# Tuning the mean nearest-neighbour distance of Sn (diamond) by biaxial strain in the (111) plane

To establish the biaxial strain in the (111) plane at which the mean nearest-neighbour distance of Sn (diamond) equaled 2.852 Å to within 0.001 Å, a series of r2SCAN calculations was run in VASP. Only the settings -1, 0, +1 and +2 % were available for the calculations.

A first calculation was performed at +1 % and yielded 2.848 Å.

The next step followed from the fact that stretching a crystal usually moves its atoms apart. Given that the value so far was too low, +2 % was evaluated and produced 2.851 Å.

With this value within the tolerance, the search ended.